This search looks for the biaxial strain in the (001) plane at which the mean nearest-neighbour distance of CdCu2GeTe4 (I-4) comes to 2.600 Å, within 0.001 Å. Each run uses r2SCAN in VASP 6.6.1. Only the values -4.5, -3, -1.5 and 0 % can be sampled in the calculations.

A first run at 0 % yields 2.608 Å.

The value so far is too high. We know that stretching a crystal usually moves its atoms apart. The next run therefore used -3 %. It gave 2.594 Å.

A linear estimate from the last two runs puts the target near -1.7 %. The closest setting is -1.5 %. It gives 2.601 Å.

This meets the target of 2.600 Å within the tolerance. The search ends.